**Finding the biaxial strain in the (0001) plane that gives LaCoO3 (R-3c) the wanted in-plane stress**

To find at which biaxial strain in the (0001) plane the in-plane stress of LaCoO3 (R-3c) comes to 3.4 GPa, within 0.3 GPa, we ran calculations with PBEsol in VASP. Calculations can be run only at the following settings: -1, -0.5, +0.5 and +1 %.

The search begins at -0.5 %. The result is -1.7 GPa.

With the result too low, the choice of the next setting follows from the fact that more stretching needs more tensile stress. Running +1 % gives 3.3 GPa. The run at +1 %, with 3.3 GPa, meets the target of 3.4 GPa. This took two runs in total.